Finding the pressure at which GaInSbAs (Cm) reaches a target density

Calculations with PBEsol in VASP are used to determine the pressure at which the density of GaInSbAs (Cm) equals 5.767 g/cm³, within a tolerance of 0.010 g/cm³. Only the settings 0, 0.5, 1, 1.5 and 2 GPa can be used in the calculations.

The first run, at 0 GPa, gives 5.570 g/cm³. The value obtained so far is too low. Since pressure raises the density, the next run uses 1 GPa, which gives 5.672 g/cm³.

According to a straight line through the last two points, the target lies at roughly 1.93 GPa. At 2 GPa, the nearest available setting, the value is 5.769 g/cm³. The result falls within the tolerance, and the search stops after three runs.